We determine at what pressure the lattice parameter a of AlInO3 (cubic perovskite) comes to 3.632 Å within a tolerance of 0.002 Å. The calculations are carried out with PBEsol in VASP 6.6.1. Within the present set of calculations, the setting can take only the values 0, 2, 4, 6 and 8 GPa, and values in between are not accessible.

The search opens with a run at 0 GPa, which gives 3.677 Å. As the current result is too high and pressure usually shortens the lattice parameters, the search continues on the side this indicates, with 2 GPa. That run gives 3.665 Å. The linear estimate from the last two runs places the target at roughly 7.5 GPa, so the next run is made at 8 GPa, the nearest setting available. It gives 3.632 Å. This lies within the tolerance around the target of 3.632 Å, so the search ends here after three runs.